We look for the pressure that gives Si3Ge (P2_1/m) a maximum zone-centre phonon frequency without LO shift of 550.81 cm⁻¹, within 2.00 cm⁻¹, using Tersoff calculations in LAMMPS 22 Jul 2025. The available runs cover 0, 1.5, 3 and 4.5 GPa and nothing in between.

Starting from 4.5 GPa, the calculation gives 560.69 cm⁻¹. An extreme setting was tried first, and the result was too high. The settings on the far side of it do not exist, so the search turns to 1.5 GPa. This run gives 539.26 cm⁻¹. The last two results, joined by a straight line, suggest about 3.1 GPa. At 3 GPa, the nearest setting on offer, the value is 550.32 cm⁻¹. This result falls inside the tolerance, and the search stops here.